## On locating a prescribed density of states near the Fermi level among crystals that contain chlorine

Among 10 crystals that contain chlorine, a crystal is sought whose density of states near the Fermi level is 0.50 states/eV per atom, to within 0.02 states/eV per atom. For this purpose the density of states near the Fermi level is calculated candidate by candidate with optB88-vdW using SIESTA. From earlier calculations, the volume per atom is known for each of the candidates. The table below gives these values.

```
candidate,volume per atom (Å³)
ScV2N2Cl (P-6m2),12.470
Ni2SCl2O (Pmm2),16.436
TiCl3 (R-3),22.593
CuCl2 (R-3m),20.066
KCuCl3 (cubic perovskite),22.911
NbSbCl (R3m),23.589
ZnCu2Cl6 (C2/m),20.189
FeCl2 (R-3m),20.973
ZrTiCl6 (P-31m),24.925
Ga2BiCl (P-6m2),30.401
```

The selection makes use of the observation, from earlier results for crystals that contain chlorine, that a larger volume per atom is mostly accompanied by a lower density of states near the Fermi level. As the first candidate, TiCl3 is taken. Its density of states near the Fermi level comes out as 0.71 states/eV per atom. The value is too high. The next candidate is therefore NbSbCl, whose volume per atom is larger, at 23.589 Å³, and for which 0.57 states/eV per atom is obtained. To lower the result, a crystal with a larger volume per atom is required, and ZrTiCl6, with 24.925 Å³, is selected. It gives 0.50 states/eV per atom. The result lies within the tolerance of the target, so this is the crystal that was looked for, and the search is concluded after three runs.